## Finding the biaxial strain in the (001) plane that gives PbTe (rock salt) a chosen volume per atom

For PbTe (rock salt), the volume per atom depends on the biaxial strain in the (001) plane. The search seeks a volume per atom of 33.680 Å³, within 0.050 Å³. The calculations use Quantum ESPRESSO 7.5 with PBEsol. The possible settings are 0, +0.5, +1 and +1.5 %. Values between them were not calculated.

The first run is made at 0 %. The result is 33.325 Å³. The last result was too low. In general, stretching a crystal usually gives it more volume. This led to +1 % as the next setting, with a result of 33.969 Å³.

A straight line through the last two runs reaches the target at about +0.55 %. The nearest available setting is +0.5 %. It gives 33.647 Å³. The value is within the tolerance of the target, so the search stopped.